### Search over biaxial strain in the (100) plane for the volume per atom of Cd3Te2S (I-4m2)

Goal: find the biaxial strain in the (100) plane at which the volume per atom of Cd3Te2S (I-4m2) reaches 33.5 Å³, within 0.1 Å³. Calculated with PBE in CP2K 2026.2. The available settings are -1, 0, +1 and +2 %. Nothing in between can be run.

Started at 0 %. Result: 32.8 Å³. The result is too low. From physics, stretching a crystal usually gives it more volume. So the search goes to +1 %. It gives 33.2 Å³. By a straight line through the last two points, the target lies at about +1.7 %. The run at +2 %, the closest setting available, gives 33.6 Å³. This meets the target of 33.5 Å³. Done after three runs.

The runs above, listed in order:

| strain (%) | volume per atom (Å³) |
|---|---|
| 0 | 32.8 |
| 1 | 33.2 |
| 2 | 33.6 |